Finding the biaxial strain in the (0001) plane that gives Si2GeSnC2 (P3m1) the wanted density

We want to find the biaxial strain in the (0001) plane at which Si2GeSnC2 (P3m1) has a density of 4.61 g/cm³, within 0.01 g/cm³. The runs are done with PET-MAD-S 1.6 in UPET 0.3.1. Keep in mind that calculations are available only at 0, +1.2, +2.4 and +3.6 %, so the answer has to be one of these settings.

A first run at 0 % gives 4.87 g/cm³. So far the result is too high. Recall that stretching a crystal usually lowers its density. Following that, we try +2.4 % next and obtain 4.70 g/cm³. The linear estimate through the last two runs is about +3.7 %. At +3.6 %, the nearest setting available, the result is 4.61 g/cm³. That is within the tolerance, which ends the search after three runs.